# Finding the biaxial strain in the (0001) plane that gives TiAl (WC type) a chosen density of states near the Fermi level

The target is a density of states near the Fermi level of 1.298 states/eV per atom for TiAl (WC type), within 0.008 states/eV per atom, and the variable to adjust is the biaxial strain in the (0001) plane. Each run was a calculation with PBE in Elk 10.4.9. The calculations were limited to the settings -1, 0, +1 and +2 %. Any answer therefore refers to one of these values rather than to a point in between.

The search began with a run at +1 %, giving 1.325 states/eV per atom. Since this is too high and a single run gives no direction, a second run followed at +2 %, giving 1.359 states/eV per atom. The last two runs, joined by a straight line, point to about +0.2 %. At 0 %, the closest setting to that, the value is 1.283 states/eV per atom. The search found no setting within the tolerance. The results for 0 % and +1 %, which are neighbours, lie on either side of the target of 1.298 states/eV per atom. Of these, 0 % is closer, with 1.283 states/eV per atom. By linear interpolation, the target would be reached at about +0.4 %.